# Which of the films that contain tin reaches a target electron affinity

Candidates from a set of 11 films that contain tin are calculated one at a time with PBE in VASP, until one shows an electron affinity of 5.003 eV within 0.070 eV.

The following table gives the mean nearest-neighbour distance of each candidate as obtained in earlier calculations.

| candidate | crystal structure | film | mean nearest-neighbour distance (Å) |
|---|---|---|---|
| CdSnO3(100) | C2/m | 11.6 Å | 2.1024 |
| SnSiO4(100) | P2_1 | 13.9 Å | 1.6935 |
| SnPb2SeS2(11-20) | P3m1 | 6.4 Å | 2.6589 |
| Ge2SnTe2Se(11-20) | P3m1 | 4.2 Å | 2.7341 |
| MgSnO3(0001) | R-3 | 14.3 Å | 2.0283 |
| ZrHfNi2Sn2(11-20) | R3m | 4.3 Å | 2.4954 |
| ZnSnN2(11-20) | R3m | 6.8 Å | 1.9978 |
| HfSnS4(110) | Imma | 5.2 Å | 2.4113 |
| PbSnS2(10-10) | R-3m | 6.0 Å | 2.6571 |
| GeSn2Te2Se(11-20) | P3m1 | 6.5 Å | 2.7402 |
| CdMoSnO6(11-20) | P312 | 5.3 Å | 1.8935 |

For films that contain tin, earlier results link a larger mean nearest-neighbour distance to a smaller electron affinity in most cases, which directs the search.

The first candidate, SnSiO4(100), gives 5.588 eV.

This is too high, so we turn to a crystal with a larger mean nearest-neighbour distance: ZnSnN2(11-20), with 1.9978 Å, gives 4.946 eV.

The result identifies this crystal as the one sought.